# Step by step: matching a target elastic constant C44 among crystals of space group I4/mmm that contain palladium

Our goal is a crystal with an elastic constant C44 of 31.9 GPa, within 2.0 GPa, chosen from 12 crystals of space group I4/mmm that contain palladium. The calculations use PET-OMat-S in UPET 0.3.1, and we run them for one candidate at a time.

The table below lists the formation energy of each candidate, known from earlier calculations.

```
candidate    formation energy (eV/atom)
AlCuPd2                         -0.6364
Hf2Pd                           -0.5260
Ni2Pd                            0.0260
Ni2PdPt                         -0.0435
Fe4Pd                            0.0189
LuPd2                           -0.8407
Al2Ni5Pd                        -0.4325
Fe2CoPd                          0.0313
Mn2CoNi12Pd                     -0.0411
MnPd4                           -0.1379
ZrPd7As2                        -0.5502
Ag5Pd3                          -0.0669
```

When we choose among the candidates, a pattern from earlier results helps. In crystals of space group I4/mmm that contain palladium, those with a higher formation energy mostly also have a higher elastic constant C44. Our first choice is Al2Ni5Pd, and the calculation gives 112.2 GPa. The result is above the target. Moving to a lower formation energy leads to LuPd2, whose formation energy is -0.8407 eV/atom. The calculation gives 32.4 GPa. That is within the tolerance, which means we have found the crystal we wanted.